Finding the strain along [100] under uniaxial stress that gives Al8Ni5Cu2Ir (Cmmm) a target transverse strain

I look for the strain along [100] under uniaxial stress at which the transverse strain of Al8Ni5Cu2Ir (Cmmm) comes to 1.06 %, within 0.10 %, using PBEsol in VASP 6.6.1. I could only run the calculations at -2.4, -1.2, +1.2 and +2.4 %.

I start at -1.2 %, which gives 0.50 %. The last result was too low. Since a crystal that is stretched in one direction usually shrinks across it, the target lies toward -2.4 %, and that run gave 0.99 %. This is within the tolerance, so I stopped after two runs.